For FeCo (CsCl type), we look for the strain along [110] under uniaxial stress that brings the density to 8.63 g/cm³, within 0.01 g/cm³. Each run uses PBEsol in GPAW 26.7.0. Here the calculations cover -3, -2, -1 and 0 % and no other settings.

We start at 0 % and get 8.60 g/cm³.

Right now we are too low. Here the physics helps: stretching a crystal usually lowers its density. That points us to -1 %, which gives 8.63 g/cm³.

We now hit 8.63 g/cm³ within the tolerance, which finishes the search after two runs.